We look for the crystal among 13 crystals that contain niobium whose Debye temperature is 354.9 K, within 10.0 K, and calculate the Debye temperature of one candidate at a time with PET-OMat-S in UPET. For each candidate, earlier calculations already provide the volume per atom. The following table summarises these values.

| candidate | volume per atom (Å³) |
|---|---|
| Nb5CN4 (R-3m) | 11.165 |
| NbMnBi2 (P-3m1) | 23.918 |
| ScNbGa2 (P4/mmm) | 17.555 |
| Nb3Co3Si2Ge (P-6) | 13.842 |
| Nb4AlN5 (C2/m) | 10.544 |
| HfNbW2C3 (R3m) | 12.383 |
| Ta5NbPtIr (Pmm2) | 17.373 |
| TiTa2NbN4 (Pmm2) | 10.717 |
| Ta5NbC2N4 (Imm2) | 11.760 |
| TaNb3P4 (Pmm2) | 16.137 |
| Nb4CrN5 (C2/m) | 10.634 |
| NbSiC2 (R3m) | 12.471 |
| Zr3NbC4 (Pm-3m) | 12.586 |

The search draws on a trend among crystals that contain niobium: in earlier results, those with a larger volume per atom mostly show a lower Debye temperature.

A calculation for NbSiC2, the first candidate, yields 580.3 K. Since the value is too high, the search moves to ScNbGa2, whose volume per atom is larger at 17.555 Å³. Its result is 383.4 K. The value lies above the target, and NbMnBi2, with a larger volume per atom of 23.918 Å³, comes next. The calculation yields 181.2 K. This search ends without success. Judging by the guiding rule and the results to date, the wanted crystal should show a volume per atom from 17.555 Å³ to 23.918 Å³. The candidates not yet tried all lie outside that interval. The closest value comes from ScNbGa2: 383.4 K.